**Maximum atomic spin moment across crystals that contain chromium: looking for a match**

Question for this entry: which of the 11 crystals that contain chromium reaches a maximum atomic spin moment of 3.021 μB (within 0.070 μB)? Each candidate gets its own PBE calculation in GPAW.

Here is the volume per atom of each candidate, as known from earlier work:

| candidate | volume per atom (Å³) |
|---|---|
| Cr2Te3 (R-3) | 25.1 |
| ZnCr2Se4 (spinel) | 21.2 |
| CrWN2 (P-6m2) | 9.5 |
| Li2CrCoP2 (P-4m2) | 14.0 |
| CsCr2O6 (Fd-3m) | 13.3 |
| CrAs (NiAs type) | 16.2 |
| CrGeTe2 (Pnnm) | 25.5 |
| Ta3Cr3C4 (P3m1) | 11.3 |
| CrInO3 (R3c) | 11.3 |
| CrAuO2 (R-3m) | 12.4 |
| TaCrO4 (Cmmm) | 11.1 |

Previous results for crystals that contain chromium link a larger volume per atom with a larger maximum atomic spin moment in most cases, and I choose the next candidate with that in mind.

1. Candidate 1 is TaCrO4. Result: 2.666 μB.
2. Below target. Next candidate: CsCr2O6, volume per atom 13.3 Å³, which is larger. It gives 0.571 μB.
3. The result for CsCr2O6 moved away from the target, against the rule of thumb, so the volume per atom is not all that counts. To bring the value up I chose CrGeTe2, whose volume per atom of 25.5 Å³ is larger. Its result is 3.447 μB.
4. Linear estimate: volume per atom about 23.7 Å³. Nearest remaining: Cr2Te3, 25.1 Å³. Result: 2.978 μB.

That matches 3.021 μB within tolerance, so I have my crystal.